We set out to find which biaxial strain in the (11-20) plane gives ScAl2GaO6 (R3) a strain normal to the plane of 1.2 %, within 0.1 %, by calculating with MACE-MPA-0 in MACE 0.3.16. Only certain settings are open to the calculations here, namely -1.6, -0.8, +0.8 and +1.6 %.

A first calculation at +1.6 % comes out at -1.2 %. So far the value is too low. Since a crystal that is stretched in a plane usually gets thinner across it, the next setting to try is -0.8 %, which gives 0.6 %. A straight line through the last two runs reaches the target at about -1.60 %. The nearest available setting is -1.6 %, which gives 1.2 %. Close enough to the target of 1.2 %, that result ends the search.